The goal is a formation energy of −2.78 eV/atom, within 0.10 eV/atom. We test 11 crystals that contain zirconium one by one, using SCAN in VASP 6.6.1.

Earlier calculations provide the following values of volume per atom.

```
candidate     structure  volume per atom (Å³)
ZrTaNbSi6            P2                  15.0
Zr2CdHgS6           R32                  22.5
ZrSiO4           Pmn2_1                  10.2
BaSrZrSnO6          I-4                  14.0
Zr2AlSb3          P-4m2                  22.4
ZrGeO4            I-4m2                  12.4
Zr2HfWSi4            Pm                  16.3
ZrRu2          P6_3/mmc                  16.2
Ba2ZrNbO6         Fm-3m                  14.4
ZrGeSn2Se4S4         C2                  29.7
SrZrAl2O6        P4/mmm                  10.0
```

Among crystals that contain zirconium, those with a larger volume per atom mostly have a higher formation energy, according to earlier results. The search uses this trend. The first candidate is ZrTaNbSi6. Its formation energy comes out at −0.48 eV/atom. Too high, so a crystal with a smaller volume per atom is tried: SrZrAl2O6, at 10.0 Å³, which gives −3.33 eV/atom. Linear estimate: a volume per atom of about 11.0 Å³. Nearest remaining candidate: ZrSiO4, at 10.2 Å³. Result: −3.18 eV/atom. Since the value is too low, we try ZrGeO4. Its volume per atom of 12.4 Å³ is larger. The result is −2.71 eV/atom. This is the crystal sought. In total, four runs were made.